Which of 13 crystals that contain gallium has an effective electron mass of 0.21 mₑ, within 0.01 mₑ? Calculations in GPAW with PBE+D3(BJ) answer this, one candidate after another. The crystal structures had been relaxed beforehand with a different method, PBE.

Earlier calculations give the band gap of each candidate. The table lists them.

```
candidate    structure  band gap (eV)
Ga3InO6             Cm           1.32
Al3GaO6             Cm           3.55
GaIn3O6             Cm           1.04
GaInBi2O6           R3           2.97
AlGaS3             R-3           1.38
AlGa3S6             Cm           1.06
Al4GaInB2P8         Pm           0.75
LuGaO3             R3c           3.04
Ga3In3As2P4         Cm           0.31
Al2Ga4As3P3         Cm           1.02
AlGa3Se6            Cm           0.72
AlGaIn2O6           Cm           1.38
Ga2O3             R-3c           2.36
```

Earlier results for crystals that contain gallium show a pattern. Those with a larger band gap mostly have a larger effective electron mass. This guides our choice among them. The first crystal tried is Ga3InO6. The result is 0.18 mₑ. This result is too low. A crystal with a larger band gap is tried next. That is AlGaS3, with a band gap of 1.38 eV. It gives 0.13 mₑ. The result for AlGaS3 moved away from the target. This goes against the rule of thumb. So the band gap is not all that counts. The search goes on. Since the result is too low, the next candidate has a larger band gap. It is Ga2O3, whose band gap is 2.36 eV. The calculation gives 0.21 mₑ. The result lies within the tolerance. So this is the crystal sought.